Target minimum direct gap in crystals of space group Cm: candidate search

The question is which of 10 crystals of space group Cm reaches a minimum direct gap of 4.2 eV within 0.1 eV. Calculations with HSE06@PBE in GPAW address one candidate at a time. Geometry relaxation was done separately, with PBEsol. Candidates and their known mean atomic mass:

```
candidate,mean atomic mass (u)
MgZn2Be2O5,25.31
NaLiAs2Se4,61.96
Si2Sn,58.29
Li4SiGeO6,18.71
BaSr3Si4N8,39.04
Mg2CdGe3O6,39.58
Al2BSb2As,63.87
Cd4Pb4SeS7,98.86
Mg2GeS2O2,31.05
ZnGe2SnN4,48.17
```

Among crystals of space group Cm, a higher mean atomic mass mostly goes with a smaller minimum direct gap, according to earlier results. The search uses this.

First candidate: Mg2GeS2O2. Its minimum direct gap is 2.2 eV. The value is too low. Li4SiGeO6, with a lower mean atomic mass of 18.71 u, comes next and gives 6.4 eV. A straight line through the last two results puts the target at a mean atomic mass of about 25.17 u. Nearest among those left: MgZn2Be2O5 (25.31 u), giving 4.2 eV. This is the crystal that was sought. The search ends.